Finding the pressure that gives Cu6Pt (R-3m) a chosen mean nearest-neighbour distance

At which pressure does the mean nearest-neighbour distance of Cu6Pt (R-3m) reach 2.503 Å, to within 0.002 Å? We answer this with r2SCAN calculations in VASP. The set of possible settings is limited to 0, 2.5, 5 and 10 GPa.

The first run, at 0 GPa, gives 2.528 Å. The value so far is too high. Since pressure usually brings the atoms closer together, the next run uses 5 GPa, which gives 2.503 Å. This is within the tolerance, so the search ends here.